Using PET-MAD-S 1.6+D3(BJ) in UPET 0.3.1, we look for the strain along [111] under uniaxial stress that brings the mean nearest-neighbour distance of Na3PS4 (I-43m) to 2.3346 Å, within 0.0008 Å. Keep in mind that the settings are fixed in advance. Only 0, +1.5, +3 and +4.5 % can be used.

The search begins with a run at 0 %, which gives 2.3406 Å.

The first run used a setting at one end of the range, and its value came out too high. Only settings on one side remain, so the next run uses +1.5 %. It gives 2.3348 Å.

This is within the tolerance, so the search ends after two runs.